Which of 8 crystals of four elements has an onset of strong absorption of 3.84 eV, within 0.06 eV? The onset of strong absorption is calculated with mBJ in VASP, one candidate at a time. The geometries come from an earlier relaxation with r2SCAN.

Earlier calculations already give the minimum direct gap of each candidate:

```json
[
  {"candidate": "ZrTiPb2O6", "structure": "P4/mmm", "minimum direct gap (eV)": 2.4},
  {"candidate": "AlGa4In3N8", "structure": "Pm", "minimum direct gap (eV)": 1.9},
  {"candidate": "TaNbIn2O8", "structure": "P2", "minimum direct gap (eV)": 4.6},
  {"candidate": "Mg4ZnHgO6", "structure": "P-3m1", "minimum direct gap (eV)": 2.0},
  {"candidate": "YScC3N6", "structure": "Cm", "minimum direct gap (eV)": 3.2},
  {"candidate": "LuScC3N6", "structure": "Cm", "minimum direct gap (eV)": 3.2},
  {"candidate": "Y2TaNbO8", "structure": "P2", "minimum direct gap (eV)": 4.5},
  {"candidate": "AlGa4In3P8", "structure": "Pm", "minimum direct gap (eV)": 1.8}
]
```

Among crystals of four elements, a larger minimum direct gap has mostly gone with a higher onset of strong absorption in earlier results. That is used here to pick candidates.

First up is TaNbIn2O8, which gives 4.82 eV. Above target. Next is YScC3N6, chosen for its smaller minimum direct gap (3.2 eV), and it gives 3.91 eV. The result is above the target. Moving to a smaller minimum direct gap, we try ZrTiPb2O6 (2.4 eV), which gives 3.81 eV. This crystal fits the target, and the search ends here.